# CdCO3 (R-3c): finding the right pressure for a target density

Here's the question. At what pressure does the density of CdCO3 (R-3c) reach 5.12 g/cm³, within 0.03 g/cm³? We answer it with PBEsol calculations in VASP 6.6.1. We can't pick any setting we like. We can run at 0, 3, 6 and 12 GPa, and only there.

Let's begin at 12 GPa. We get 5.52 g/cm³. The last value was too high. We know pressure raises the density. That tells us the side to search. 3 GPa is next, and it gives 5.13 g/cm³. That is within the tolerance. We stop here.